The task is to find the strain along [001] under uniaxial stress at which the transverse strain of TiV2WO8 (P2/m) reaches -0.5 %, within 0.1 %. This is determined by calculations with MACE-MPA-0 in MACE. Runs are limited to -3, -1.5, +1.5 and +3 %.

The first run, at +3 %, gives -1.0 %.

A crystal that is stretched in one direction usually shrinks across it, and the value so far is too low. The next run accordingly uses +1.5 % and yields -0.5 %.

This meets the target of -0.5 % within the tolerance, and the search stops here.